Which of 11 crystals of space group I-42d that contain carbon has a lattice parameter a of 4.40 Å, to within 0.05 Å? The lattice parameter a is obtained candidate by candidate from MACE-MPA-0 calculations in MACE.

The following table gives the known mean atomic mass of every candidate.

```
candidate  mean atomic mass (u)
Al2CS                        25
BeCN2                        12
Si2GeC                       35
B2TeC                        40
Si2SnC                       47
B2CS                         16
Al2TeC                       48
WSiC2                        59
CO2                          15
B2SeC                        28
Al2CO                        20
```

In earlier work on crystals of space group I-42d that contain carbon, crystals with a higher mean atomic mass were mostly found to have a larger lattice parameter a. The search uses this tendency to select candidates.

The initial calculation, for WSiC2, yields 4.64 Å. This is too high, so a crystal with a lower mean atomic mass is taken next: Al2TeC, whose mean atomic mass is 48 u. It gives 5.49 Å. The calculation for Al2TeC contradicts the rule of thumb, moving the result away from the target. Other factors besides the mean atomic mass play a role, and the search continues. As the result exceeds the target, the next candidate has a lower mean atomic mass. This is B2CS, at 16 u, which gives 4.22 Å. A straight line through the last two results places the target at a mean atomic mass of about 21 u. Of the remaining candidates, Al2CO comes closest (20 u) and gives 4.44 Å. The result matches the target of 4.40 Å within the tolerance, so this is the crystal that was looked for.